The task was to find a crystal with a band gap of 3.24 eV, within 0.10 eV, among 8 crystals of space group I4_1/a. Calculations used PBE in VASP, one crystal after another. The geometries came from an earlier relaxation with r2SCAN. For each candidate, the mean atomic mass was known in advance. The table gives it.

| candidate | mean atomic mass (u) |
|---|---|
| SrAu2O4 | 78 |
| CaWO4 | 48 |
| BaAu2O4 | 85 |
| BaWO4 | 64 |
| CaAu2O4 | 71 |
| LuVO4 | 48 |
| Au2PbO4 | 95 |
| SrWO4 | 56 |

The choice followed earlier results for crystals of space group I4_1/a. In these, the band gap was mostly smaller where the mean atomic mass was higher.

A first calculation on Au2PbO4 gave a band gap of 0.46 eV.

The value fell short, so we moved to a lower mean atomic mass. BaWO4, at 64 u, gave 4.66 eV.

The linear estimate gave a mean atomic mass of about 74 u. CaAu2O4, at 71 u, was the nearest candidate left. Its result was 1.69 eV.

The search ended without a match. The results so far and the search rule put the wanted mean atomic mass between 64 u and 71 u. No untried candidate lay in that range. The closest result was that of BaWO4, at 4.66 eV.